Finding the biaxial strain in the (0001) plane that gives Ga3In9TeSe6S5 (P31m) a wanted minimum direct gap

Here we search for the biaxial strain in the (0001) plane that gives Ga3In9TeSe6S5 (P31m) a minimum direct gap of 0.53 eV, within 0.03 eV, using PBEsol+D3(BJ) in SIESTA. The structures themselves were relaxed with PBE+D3(BJ), not with the method used for the values. Keep in mind that runs can be done at -3, -2, -1 and 0 % and nowhere in between.

The search begins at −2 %, which gives 0.94 eV. We are too high, and a single run says nothing about the direction. So we also run at −3 %, which gives 1.14 eV. Draw a straight line through the last two results: it hits the target near +0.1 %. The nearest setting we can use is 0 %, and it gives 0.54 eV. That is close enough to 0.53 eV, so we stop.